## A crystal with a target volume per atom among crystals of three elements

A volume per atom of 13.6 Å³, within 0.9 Å³, is the target. The 12 candidates are crystals of three elements, and each is calculated individually with PET-OMAD-S in UPET. The table below gives the known mean atomic mass for every candidate.

```
candidate	mean atomic mass (u)
Tl2BrCl (Imma)	131.03
NaSnP (P6_3mc)	57.56
Cu2ClF (P4/mmm)	45.38
In4Sb3P (Cm)	106.94
WSnO4 (Pnna)	61.09
TiTaC2 (R-3m)	63.21
In3AsP2 (P4mm)	80.22
Lu3PbC (Pm-3m)	148.82
SiGe2Sn5 (R3m)	95.86
NbVN2 (P-6)	42.97
GeSn2N4 (Pm)	52.30
SrTiSi2 (Pmc2_1)	47.91
```

For crystals of three elements, earlier results link mean atomic mass and volume per atom. Those with a higher mean atomic mass mostly have a larger volume per atom. This relation guides the choice.

The first candidate is Lu3PbC. Its volume per atom comes out as 21.3 Å³. Since the result lies above the target, a crystal with a lower mean atomic mass is taken next: Tl2BrCl, at 131.03 u, which gives 33.5 Å³. With Tl2BrCl, the search moved away from the target despite the rule of thumb. The mean atomic mass is only part of the picture. Since the result is too high, Cu2ClF is chosen next for its lower mean atomic mass of 45.38 u. It yields 13.5 Å³. The target is reached with Cu2ClF, which gives 13.5 Å³, after three runs.